**Search for a given Fermi velocity among crystals of space group Pmm2**

Which of 8 crystals of space group Pmm2 has a Fermi velocity of 2.10 ×10⁵ m/s, within 0.10 ×10⁵ m/s? Candidates are calculated one after another with LDA (VWN) in FLEUR MaX-R8.1. Relaxed structures served as input, obtained beforehand with r2SCAN. The table lists the candidates with their known mean atomic masses.

| candidate | mean atomic mass (u) |
|---|---|
| HgSnTeSe | 131 |
| VWN2 | 66 |
| WMoSiC | 80 |
| PtIrWMo | 167 |
| TiVN2 | 32 |
| NbWSiC | 79 |
| IrRu3 | 124 |
| VWSiC | 69 |

For crystals of space group Pmm2, earlier results show that the Fermi velocity is mostly higher where the mean atomic mass is higher. This rule guides which candidate comes next.

For VWSiC, the first candidate, the calculation gives 2.67 ×10⁵ m/s.

Too high a value calls for a lower mean atomic mass. The candidate VWN2, with 66 u, is calculated next and gives 3.96 ×10⁵ m/s.

Against expectation, the result for VWN2 moves away from the target, so mean atomic mass is not the only influence. With the result too high, TiVN2 is chosen for its lower mean atomic mass of 32 u. It returns 2.13 ×10⁵ m/s.

Here the crystal that was looked for is found, and no further candidates are needed.